Screening crystals of space group Pm-3m by elastic constant C11

Among 12 crystals of space group Pm-3m, one with an elastic constant C11 of 332 GPa to within 10 GPa is sought. Each candidate in turn is calculated with PET-OMat-S in UPET. The mean nearest-neighbour distance of every candidate is known from previous calculations and is collected in the following table.

| candidate | mean nearest-neighbour distance (Å) |
|---|---|
| CaB6 | 1.867 |
| Fe4C | 2.037 |
| Ti3CoSi8 | 2.343 |
| Mg3InC | 2.436 |
| AlFe3H | 1.992 |
| Li3VTe4 | 2.987 |
| MgNi3C | 2.062 |
| ZnSn3S4 | 2.850 |
| La3CoBr3 | 3.013 |
| BaB6 | 1.952 |
| SrB6 | 1.899 |
| La3ScBr3 | 3.112 |

Earlier results for crystals of space group Pm-3m show that those with a larger mean nearest-neighbour distance mostly have a lower elastic constant C11. This relation guides the choice among the candidates. First, La3ScBr3 is calculated. Its elastic constant C11 comes out as 70 GPa. Since the value is too low, MgNi3C is chosen next for its smaller mean nearest-neighbour distance of 2.062 Å. It yields 328 GPa. This crystal is therefore the one sought, and the search ends.